Using PBEsol in GPAW 26.7.0, we look for the pressure at which the volume per atom of NbV2Si6 (C222) equals 12.94 Å³ to within 0.02 Å³. Keep in mind that calculations are available only at 0, 2, 4 and 6 GPa, so the answer has to be one of these settings.

The calculation at 0 GPa comes out at 13.22 Å³.

So far the result is too high. Recall that pressure lowers the volume per atom. Following that, we try 4 GPa next and obtain 12.95 Å³.

The target is met within the tolerance, and the search is complete.